The target is a formation energy of -0.53 eV/atom for TiPt3Si3Ge (Pm), with an accepted deviation of 0.01 eV/atom. The required share of Pt replaced by Pd is found from a series of PET-OMAD-S calculations in UPET. Runs are restricted to the settings 0, 33.3, 66.7 and 100 %.

At 0 %, a value of -0.62 eV/atom is obtained in the first run. The first run was made at the extreme setting of the range, and the value obtained there was too low. Only settings on one side remain, so 33.3 % is run next. It gives -0.60 eV/atom. Moving on in the same direction, a run at 66.7 % is made, giving -0.55 eV/atom. The last step went in the right direction but not far enough, so the next run is made further on, at 100 %. It gives -0.53 eV/atom. At 100 %, the calculated value of -0.53 eV/atom is sufficiently close to the target, so no further runs are needed.

For reference, all runs are tabulated below in order of execution.

| share replaced (%) | formation energy (eV/atom) |
|---|---|
| 0 | -0.62 |
| 33.3 | -0.60 |
| 66.7 | -0.55 |
| 100 | -0.53 |